Runs with PBE in Quantum ESPRESSO 7.5 are used to find a crystal with a band gap of 0.80 eV, within 0.04 eV. There are 15 crystals that contain gallium to choose from, and they are calculated one at a time.

The table shows the formation energy for each candidate. These values were obtained in earlier calculations.

```
candidate    structure  formation energy (eV/atom)
Al2Ga3In3P8       P3m1                      -0.371
Al3Ga2BiAs4        R3m                      -0.305
AlGaSnO5          P2/m                      -2.086
AlGa2P2N          Imm2                      -0.426
Al3GaP2N2       Cmc2_1                      -0.694
YScGaN3           P3m1                      -1.139
Sr3GaN3         P6_3/m                      -0.639
Ga3SbP2           Imm2                      -0.296
Ga2AsP          P2_1/m                      -0.246
Zn2Ga2O5      P6_3/mmc                      -1.598
Sc2GaN3           Immm                      -1.229
Al2Ga2InSb5        R3m                      -0.146
Ga4AsP3           Amm2                      -0.403
HfGaRh           P-62m                      -0.813
ScGaPN           I-4m2                      -0.579
```

Within crystals that contain gallium, the band gap is mostly smaller where the formation energy is higher. This rule from earlier results directs the search. The first candidate is Ga4AsP3. Its band gap comes out as 1.09 eV. This result is too high. A crystal with a higher formation energy is therefore next. This is Ga2AsP, with a formation energy of -0.246 eV/atom. It gives 0.44 eV. The last two results define a straight line. It reaches the target at a formation energy of about -0.333 eV/atom. Al3Ga2BiAs4 is nearest among those left, at -0.305 eV/atom, and it gives 0.00 eV. The result for Al3Ga2BiAs4 moved away from the target, against the rule of thumb. So the formation energy is not all that counts. The search goes on. To bring the result up, we choose Al2Ga3In3P8, whose formation energy of -0.371 eV/atom is lower. Its result is 0.81 eV. This is within the tolerance. This crystal is the one sought.